# LiO (P6_3/mmc): reaching a target minimum optical phonon frequency by varying the biaxial strain in the (11-20) plane

Search for LiO (P6_3/mmc): at what biaxial strain in the (11-20) plane is the minimum optical phonon frequency equal to 116 cm⁻¹, within 2 cm⁻¹? Each run is a PBEsol calculation in the unnamed plane-wave code. Runs are available only at -1, 0, +1 and +2 %.

The search starts at 0 %. The result is 130 cm⁻¹. That is too high. One run does not show which way to go. A second run is made at +2 %. It gives 110 cm⁻¹.

By a straight line through the last two results, the target lies near +1.4 %. So the next run is at +1 %. It gives 120 cm⁻¹. No available setting hits 116 cm⁻¹. Between +1 % and +2 % the result crosses the target, but both ends fall outside the tolerance. Nearest: +1 %, 120 cm⁻¹. Straight-line estimate: about +1.4 %.